The question is this. At which pressure does the volume per atom of YAlO3 (cubic perovskite) reach 9.223 Å³, within 0.030 Å³? Calculations with PBEsol in Quantum ESPRESSO will answer it. Only the settings 0, 5, 10, 15 and 20 GPa can be computed. Values between them are not available.

At 0 GPa, the starting point, the value is 9.899 Å³. So far the result is too high. It is known that pressure lowers the volume per atom. The search therefore moves to 10 GPa. The value there is 9.487 Å³.

A linear estimate from the last two results points to about 16.4 GPa. We take the closest setting, 15 GPa, and obtain 9.311 Å³. This moved toward the target but stopped short. A run further along, at 20 GPa, gives 9.149 Å³. No available setting meets the target. The results for 15 GPa and 20 GPa enclose 9.223 Å³, yet both fall outside the tolerance. Of these, 20 GPa comes nearest, with 9.149 Å³. Linear interpolation places the target at about 17.7 GPa.